Searching single layers for a given electron affinity

Among 10 single layers I want to find one with an electron affinity of 4.4 eV, within 0.1 eV. The electron affinity is computed with r2SCAN in VASP for one candidate after another. The crystal structures had been relaxed beforehand with a different method, LDA. Here is the band gap of each candidate, as found in earlier calculations.

```
candidate    band gap (eV)
Ge4Se3S               1.09
Sb2Se3                1.03
Sb4Te3S3              0.76
Ge4SeS3               1.32
Sb2Te3                0.94
Sb2TeS2               0.89
MnSnP2Se5S            1.18
TaVPbS6               0.61
MnSnP2Se4S2           1.25
Sb2S3                 1.41
```

I rely on a pattern seen earlier for single layers: those with a larger band gap mostly show a smaller electron affinity.

To begin, I calculate Sb2Te3 and obtain an electron affinity of 3.9 eV. Too low, then. I move to Sb2TeS2, whose band gap is smaller at 0.89 eV, and get 4.3 eV. Sb2TeS2 meets the target of 4.4 eV with 4.3 eV, after two runs.